# AlGa3In2N6 (Cm): setting the volume per atom by share of Ga replaced by Sc

Target: a volume per atom of 12.9 Å³ for AlGa3In2N6 (Cm), within 0.1 Å³. The setting varied is share of Ga replaced by Sc, and each run uses SevenNet-l3i5 in SevenNet 0.13.0. The available settings are limited to 0, 33.3, 66.7 and 100 %.

The first run, at 100 %, gives 14.2 Å³. Too high at the first, end-of-range setting. That leaves settings on one side only. The next, 33.3 %, gives 13.4 Å³. Moving on in the same direction to 0 % gives 12.9 Å³. That meets the target of 12.9 Å³ within the tolerance, and the search stops after three runs.

For reference, the runs are tabulated here in the sequence in which they were made.

```
share replaced (%)  volume per atom (Å³)
100                                 14.2
33.3                                13.4
0                                   12.9
```